Finding the pressure at which ZnCu2PbSe4 (I-4) reaches a chosen lattice parameter a

The aim here is to find the pressure at which the lattice parameter a of ZnCu2PbSe4 (I-4) reaches 5.66 Å, within 0.01 Å. This is done with calculations using PBEsol in VASP 6.6.1. No settings other than 0, 2, 4 and 6 GPa can be used in the calculations.

The search starts at 0 GPa, where the result is 5.72 Å.
The current result is too high. From physics it is known that pressure usually shortens the lattice parameters. Following this, the next run used 4 GPa and gave 5.61 Å.
From the last two runs, a straight line would reach the target near 2.2 GPa. Since the nearest available setting is 2 GPa, the next run uses it and gives 5.66 Å.
Since this lies within the tolerance, no further runs are needed.